We want to find the biaxial strain in the (0001) plane at which Ga2BAs3 (P3m1) has a density of 4.96 g/cm³, within 0.01 g/cm³. The runs are done with PBE in GPAW. Keep in mind that calculations are available only at -1, 0, +1 and +2 %, so the answer has to be one of these settings.

The calculation at 0 % comes out at 5.04 g/cm³. So far the result is too high. Recall that stretching a crystal usually lowers its density. Following that, we try +1 % next and obtain 4.96 g/cm³. The target is met within the tolerance, and the search is complete.